## Search over biaxial strain in its plane for a target mean nearest-neighbour distance of BiSbSe3 (single layer)

The aim is a mean nearest-neighbour distance of 2.8682 Å for BiSbSe3 (single layer), within 0.0010 Å, and the biaxial strain in its plane needed for it is determined by calculation (SevenNet-l3i5+D3(BJ), SevenNet). Calculations can be carried out only at the following settings: -1.2, 0, +1.2 and +2.4 %.

A first run was made at +2.4 %, giving 2.8760 Å.

The result so far is too high. Given that stretching a crystal usually moves its atoms apart, the appropriate next setting is +1.2 %, and the value obtained with it is 2.8687 Å. The tolerance is met, so the search is ended here.